### Finding a crystal with a set density among crystals that contain molybdenum

Which of these 16 crystals that contain molybdenum has a density of 9.269 g/cm³, within 0.200 g/cm³? To answer that, the candidates were calculated one at a time with r2SCAN+SOC in the unnamed code.

What we did know from the start is the mean atomic mass of each crystal:

| candidate | structure | mean atomic mass (u) |
|---|---|---|
| Ta3Mo3C4N2 | P2 | 75.6 |
| VMo2SiC4 | P3m1 | 39.9 |
| Ta5Mo3 | P4/mmm | 149.1 |
| WMoSi2Ge2 | Amm2 | 80.2 |
| Mo4C3 | Cmmm | 60.0 |
| VMoC2 | R3m | 42.7 |
| Nb4MoC2N3 | P-6m2 | 53.4 |
| WMo7N8 | P3m1 | 60.5 |
| CrMo3N4 | P-6m2 | 49.5 |
| NbMoSi4 | P4/mmm | 50.2 |
| V3MoSi2 | Fmm2 | 50.8 |
| WMoSi4 | P4/mmm | 65.4 |
| TaMo3N4 | P-3m1 | 65.6 |
| Mo3N | P6_322 | 75.5 |
| V5Mo3 | P4/mmm | 67.8 |
| MoSiC2 | P3m1 | 37.0 |

Among crystals that contain molybdenum, a higher mean atomic mass has mostly gone with a higher density in earlier results. I used that to guide the choice.

For the first run I took NbMoSi4, and the result is 5.967 g/cm³.

The result is below the target. I therefore moved to a crystal with a higher mean atomic mass, namely WMoSi2Ge2 (80.2 u), which gives 9.375 g/cm³.

This crystal is the answer, since its result is within the tolerance of the target.